### Finding the strain along [001] under uniaxial stress at which Rh (fcc) reaches a target mean nearest-neighbour distance

For Rh (fcc), the strain along [001] under uniaxial stress is sought at which the mean nearest-neighbour distance comes to 2.6606 Å, with a tolerance of 0.0010 Å. Each run is an MEAM calculation in LAMMPS. Calculations are available only at -3, -2, -1 and 0 %.

The initial run is made at 0 % and gives 2.6870 Å. It is known that stretching a crystal usually moves its atoms apart. Given a result that is too high, the search continued with −1 %, which gave 2.6779 Å. A straight line through the previous two results crosses the target at about −2.9 %. Taking the nearest available setting, −3 %, yields 2.6608 Å. This meets the target 2.6606 Å within the tolerance, and no further run is needed.